For ZrGeO4 (Cmmm), find the strain along [010] under uniaxial stress at which the density comes to 5.747 g/cm³ within 0.008 g/cm³. Each run is a calculation with PET-MAD-S 1.6 in UPET 0.3.1. The setting must be one of -1, 0, +1 and +2 %, as no other runs are possible.

At 0 %, the first run gives 5.692 g/cm³. The value so far is too low. Since stretching a crystal usually lowers its density, the next setting is -1 %, which gives 5.742 g/cm³. The search therefore ends here, after two runs, with a result close enough to 5.747 g/cm³.